### Biaxial strain in the (0001) plane and the volume per atom of Ag2O (CdI2 type): locating a target value

The task is to find the biaxial strain in the (0001) plane at which Ag2O (CdI2 type) has a volume per atom of 14.40 Å³. A deviation of 0.02 Å³ is allowed. Each run is a calculation with r2SCAN, done in VASP. A calculation is possible at 0, +1.5, +3 and +4.5 %, but at no other setting.

The first run is at 0 %. It gives 14.23 Å³.

We have a value that is too low. It is known that stretching a crystal usually gives it more volume. This points to +1.5 % as the next setting. That run gives 14.40 Å³. The target of 14.40 Å³ is reached within the tolerance. The search ends after two runs.